Which strain along [010] under uniaxial stress brings the minimum direct gap of Si2GeSnO8 (Pmmm) to 2.158 eV, within 0.007 eV, was established by successive PBEsol calculations with VASP 6.6.1. Calculations are available only at 0, +0.8, +1.6 and +2.4 %, so the search is confined to these settings.

The value obtained at 0 %, the starting point, is 2.298 eV. With the first run placed at one end of the range of settings and its result too high, the remaining candidates all lay on one side, and the following run, at +0.8 %, gave 2.248 eV. A straight line through the last two results reaches the target at about +2.24 %. The nearest available setting is +2.4 %, which gives 2.154 eV. This is close enough to the target of 2.158 eV, and the search ended after three runs.